Target: an electron affinity of 5.0 eV, within 0.1 eV, among 8 films with (11-20) faces. Each candidate is calculated separately with r2SCAN in GPAW.

From earlier calculations, the band gap of each candidate is already known:

```
candidate	crystal structure	film	band gap (eV)
CsLiS(11-20)	P6_3/mmc	8.5 Å	2.62
AlGa2As3(11-20)	P3m1	8.0 Å	1.40
InAgSe2(11-20)	R-3m	3.9 Å	2.74
ZnCdTe2(11-20)	P3m1	8.8 Å	2.24
CaAgAs(11-20)	P6_3/mmc	4.4 Å	0.73
B3AsP2(11-20)	P3m1	8.1 Å	0.78
MgHgSe2(11-20)	R3m	8.6 Å	1.80
CrCuS2(11-20)	R3m	6.9 Å	0.21
```

Among films with (11-20) faces, a larger band gap has mostly gone with a smaller electron affinity in earlier results, so the search uses that as a guide.

First candidate: InAgSe2(11-20). Its electron affinity comes out at 3.5 eV. That's too low, so next is a crystal with a smaller band gap: MgHgSe2(11-20), at 1.80 eV. It gives 4.3 eV. A linear estimate from the two most recent results suggests a band gap of approximately 0.98 eV. The nearest remaining candidate is B3AsP2(11-20), with 0.78 eV, which yields 4.9 eV. Done. B3AsP2(11-20) comes out at 4.9 eV, within range of 5.0 eV. That took three runs.